Which of the crystals of space group Cm that contain selenium had the effective hole mass we wanted

Among 8 crystals of space group Cm that contain selenium, we looked for a crystal whose effective hole mass came to 0.247 mₑ, to within 0.020 mₑ, running PBEsol in CP2K for one candidate at a time.

From earlier calculations we already had the band gap of each candidate, listed below.

```
candidate      band gap (eV)
ZnCd3TeSe2S             0.44
LiCrSeS                 0.71
KPH2SeO3                3.74
Ge3Sn2TeSe2S2           0.37
Zn2Cd2SeS3              1.10
Cd2PbTe2Se              0.70
LiAsSe2                 0.34
Pt2Sn2SeS7              0.66
```

The choice was guided by earlier results for crystals of space group Cm that contain selenium, where those with a larger band gap mostly also had a larger effective hole mass. The search began with Pt2Sn2SeS7, at 0.668 mₑ. To bring the value down, the next pick had a smaller band gap. It was LiAsSe2, whose band gap was 0.34 eV, and the result was 0.244 mₑ. So this was the crystal we had been looking for.